The question is which pressure brings the lattice parameter c of Zn2CdHgS4 (P3m1) to 12.69 Å, within 0.01 Å. It is answered with Stillinger-Weber in LAMMPS. Values are available at 0, 2, 4, 6 and 8 GPa. Other settings have no entries.

First run: at 0 GPa, 12.85 Å. The last value was too high. It is known that pressure usually shortens the lattice parameters. The next run therefore uses 4 GPa, and the result is 12.69 Å. The result is within the tolerance, so no further run is needed.